# Finding the biaxial strain in the (010) plane that gives NbAlO4 (Cmmm) its target density

The question for NbAlO4 (Cmmm) is at which biaxial strain in the (010) plane its density reaches 4.661 g/cm³, within 0.008 g/cm³. We are answering it with PBE calculations in VASP. For now, the set of settings we can run is limited to 0, +0.8, +1.6 and +2.4 %.

The first run, at 0 %, gives 4.814 g/cm³. So far the result is too high. Since stretching a crystal usually lowers its density, we moved to +0.8 % next, and that gave 4.762 g/cm³. Following a straight line through the last two runs, the target should be near +2.35 %. At +2.4 %, the nearest setting available, we get 4.663 g/cm³. That is within the tolerance, so the search ends here after three runs.